For SiGe (R-3m), the aim is a minimum direct gap of 1.03 eV within 0.01 eV, reached by varying the biaxial strain in the (11-20) plane. The runs use LDA in CP2K. Calculations are available only at the settings -1.5, -1, -0.5 and 0 %.

The search begins at 0 %, where the result is 1.09 eV. The value from the first run, made at the end of the available range, is too high. The search accordingly moves to the settings that remain on one side, beginning with −0.5 %, which gives 1.06 eV. By a linear estimate through the last two points, the target lies at about −1.00 %. The next run therefore uses −1 % and gives 1.03 eV. With the result inside the tolerance, the search is complete after three runs.